This search looks for the strain along [001] under uniaxial stress that gives Si3SnO8 (P2/m) a uniaxial stress of −1.79 GPa, allowing 0.40 GPa. All runs are done in VASP 6.6.1 with PBEsol. The settings at which a run can be performed are -1.5, -0.75, +0.75 and +1.5 %, and no intermediate values are available.

Starting point: −1.5 %, with a result of −3.79 GPa.

+0.75 % is chosen next because the value so far is too low and more stretching needs more tensile stress. It gives 1.90 GPa.

By a linear estimate through the last two points, the target lies at about −0.71 %. The next run uses −0.75 % and yields −1.89 GPa.

The result matches −1.79 GPa within the tolerance. The search ends here.